The task is to find the biaxial strain in the (10-10) plane that brings the volume per atom of ZnCdTeSe (P3m1) to 29.23 Å³, within 0.08 Å³. Each run is a PET-OMat-S calculation in UPET 0.3.1. Runs are available only at -1.5, 0, +1.5 and +3 %.

We begin at 0 %. The result is 29.72 Å³.

So far the value is too high. We know that stretching a crystal usually gives it more volume. The search therefore moves to -1.5 %. The result is 29.23 Å³.

That result is close enough to the target of 29.23 Å³. The search stops here.